### Search among crystals that contain silicon for a target band gap

Runs with HSE06@PBE in GPAW 26.7.0 are used to find a crystal with a band gap of 4.453 eV, within 0.100 eV. There are 11 crystals that contain silicon to choose from, and they are calculated one at a time. A prior relaxation with PBEsol provided the structures for these calculations.

The mean atomic mass is known for all candidates. The table lists it.

| candidate | mean atomic mass (u) |
|---|---|
| Na2ZnSiO4 (C222_1) | 25.4 |
| HfSiC2 (R3m) | 57.6 |
| SiGe5Sn3C9 (P31m) | 47.5 |
| Hf2SiPbO8 (Imm2) | 60.0 |
| Hf4SiGeSn2O16 (P-4m2) | 54.5 |
| ZnSiN2 (R3m) | 30.4 |
| MoSiSn (P3_212) | 80.9 |
| Si3Ge2SnN8 (C2/m) | 32.9 |
| Si2CO6 (C222) | 18.2 |
| HfSi2GeSn2N8 (Cm) | 46.9 |
| SiSn3O8 (C2/m) | 42.7 |

The choice of candidates is guided by earlier results. For crystals that contain silicon, those with a higher mean atomic mass mostly have a smaller band gap.

The first candidate is MoSiSn. Its band gap comes out as 0.561 eV. The target is higher than this. A lower mean atomic mass is needed. SiGe5Sn3C9, with 47.5 u, yields 1.980 eV. Too low a value calls for a lower mean atomic mass. The next candidate is ZnSiN2, at 30.4 u. The result is 2.223 eV. The value is below the target. The next candidate should have a lower mean atomic mass. Si2CO6 has 18.2 u, and it gives 7.900 eV. A linear estimate from the last two results gives a mean atomic mass of about 25.6 u. The closest remaining candidate is Na2ZnSiO4, with 25.4 u. Its result is 5.034 eV. This search found no crystal that meets the target of 4.453 eV. After five runs, the expected mean atomic mass lies between 25.4 u and 30.4 u. None of the candidates not yet tried has a value there. The closest result came from Na2ZnSiO4, at 5.034 eV.